### Band gap of crystals of space group P6_3/mmc: search for a target value

The aim was to find which of 12 crystals of space group P6_3/mmc had a band gap of 0.31 eV, within 0.02 eV. The band gap was calculated for one candidate at a time with WC in Elk. The crystal structures had been relaxed with PBEsol beforehand.

The mean atomic mass of each candidate was already known and is listed below.

```
candidate  mean atomic mass (u)
Ta3C2                     113.4
LaCuPb                    136.6
Li3P                       12.9
Na3P                       25.0
LaGaPb                    138.6
NaH                        12.0
KZnAs                      59.8
CuBr                       71.7
K3P                        37.1
Nb4AlC3                    54.3
ZrC                        51.6
Si                         28.1
```

Among crystals of space group P6_3/mmc, earlier results had shown that the band gap was mostly smaller where the mean atomic mass was higher. The candidates were picked with this in mind. For Nb4AlC3, the first candidate, the band gap came out as 0.00 eV. Since the value fell short of the target, Si, with its lower mean atomic mass of 28.1 u, was taken next, giving 0.31 eV. The crystal sought had been found, after two runs.